The target is a minimum direct gap of 1.692 eV, with a tolerance of 0.020 eV, and the candidates are 8 crystals that contain tungsten. Their minimum direct gap is calculated one by one with r2SCAN+rVV10 in the unnamed code. The geometries were taken from an earlier relaxation with PBE+D3(BJ). The table below lists the candidates together with their mean atomic mass, which is already known.

\begin{tabular}{lrr}
\hline
candidate & structure & mean atomic mass (u) \\
\hline
WTeS & Cm & 114 \\
WMoSe3S & P3m1 & 91 \\
W2Mo2Se7S & Cm & 95 \\
WMoS4 & C2/m & 68 \\
W2SeS3 & Cm & 90 \\
WMo3Se4S4 & Cm & 76 \\
W4Te3Se5 & Cm & 126 \\
W2Mo2SeS7 & Pm & 72 \\
\hline
\end{tabular}

Earlier results suggest a useful rule for crystals that contain tungsten: where the mean atomic mass is higher, the minimum direct gap is mostly smaller. The search followed this rule in choosing candidates.

1. The first calculation is made for WMo3Se4S4 and gives 1.429 eV.
2. The value falls short of the target, and the search therefore moves to a lower mean atomic mass. For WMoS4, with a mean atomic mass of 68 u, the result is 1.690 eV.

This crystal is therefore the one that was sought, found after two runs.